Selection of crystals that contain cadmium with a given maximum zone-centre phonon frequency without LO shift

This section looks for a maximum zone-centre phonon frequency without LO shift of 187.6 cm⁻¹, to within 20.0 cm⁻¹, among 10 crystals that contain cadmium. The maximum zone-centre phonon frequency without LO shift of each candidate is computed separately with MACE-MPA-0 in MACE 0.3.16. The bulk modulus of each candidate, known from earlier calculations, is listed below.

| candidate | structure | bulk modulus (GPa) |
|---|---|---|
| ScCdSbS | R3m | 33.3 |
| Ga4CdSnO8 | F-43m | 126.1 |
| HfCdAs2O8 | I-4m2 | 134.8 |
| ScAl3Cd2O8 | R-3m | 159.5 |
| MgIn4CdO8 | F-43m | 125.1 |
| Li2Mn3CdO8 | R-3m | 93.2 |
| ZnCdO2 | P4/mmm | 146.2 |
| ZnCdHgSe3 | P3m1 | 43.4 |
| Zn4CdSeS4 | R3m | 61.0 |
| Cd2AsI | R-3m | 38.1 |

For crystals that contain cadmium, earlier results indicate that the maximum zone-centre phonon frequency without LO shift is mostly higher where the bulk modulus is higher. The choice of candidates follows this.

The search begins with Cd2AsI. Its maximum zone-centre phonon frequency without LO shift is 112.6 cm⁻¹.

The value is too low, so we turn to Zn4CdSeS4, whose bulk modulus is higher at 61.0 GPa. Its result is 313.8 cm⁻¹.

From a straight line through the two latest results, the target corresponds to a bulk modulus of roughly 46.6 GPa. Among the remaining crystals, ZnCdHgSe3 (43.4 GPa) is closest. Its result is 199.3 cm⁻¹.

This crystal satisfies the tolerance and is the one looked for, and the search concludes after three runs.